Looking among crystals of four elements for a given Debye temperature

The question is which of 11 crystals of four elements has a Debye temperature of 417.87 K, within 9.00 K. We calculate the Debye temperature one candidate at a time, with SevenNet-l3i5 in SevenNet.

The mean atomic mass is already known for each candidate, as listed below.

| candidate | structure | mean atomic mass (u) |
|---|---|---|
| ZnCu2SiO4 | P-3m1 | 35.6 |
| BaTaPO2 | P4/mmm | 76.3 |
| Zr2HfMoN4 | Pmm2 | 64.1 |
| TiRuCN | P4/mmm | 43.7 |
| W3MoSi7Ge | Cm | 76.4 |
| SrSn2PbO6 | Pmn2_1 | 62.8 |
| TiNbSi3Ge | C2 | 49.6 |
| Mg2ZrHfO6 | P4/mmm | 41.4 |
| Nb2VCN2 | I4mm | 46.1 |
| Al4CSN2 | I-42m | 22.5 |
| Zr3Hf3AlGe | R-3 | 113.6 |

Among crystals of four elements, a higher mean atomic mass has mostly gone with a lower Debye temperature in earlier results. We use this to decide which candidate to try.

The search begins with TiRuCN, whose Debye temperature turns out to be 470.59 K. That is too high, so we turn to a crystal with a higher mean atomic mass: SrSn2PbO6, whose mean atomic mass is 62.8 u. It gives 414.42 K. This is the crystal we were looking for, and the search ends here.